# Finding the pressure that gives KLiTe2 (P6_3/mmc) a set density

We calculate the density of KLiTe2 (P6_3/mmc) with r2SCAN in GPAW 26.7.0 at several values of the pressure until it equals 3.70 g/cm³ within 0.05 g/cm³. The available settings are 0, 1.5, 3 and 6 GPa, and no others.

The first run, at 0 GPa, gives 3.56 g/cm³. Pressure raises the density. With the value too low, the search moves to 3 GPa, which gives 4.04 g/cm³. The last two runs, joined by a straight line, point to about 0.9 GPa. At 1.5 GPa, the closest available, the result is 3.82 g/cm³. Neither 0 GPa nor 1.5 GPa, adjacent settings whose results straddle 3.70 g/cm³, is within the tolerance. The nearer result is that of 1.5 GPa, 3.82 g/cm³, and interpolating between the two gives roughly 0.8 GPa.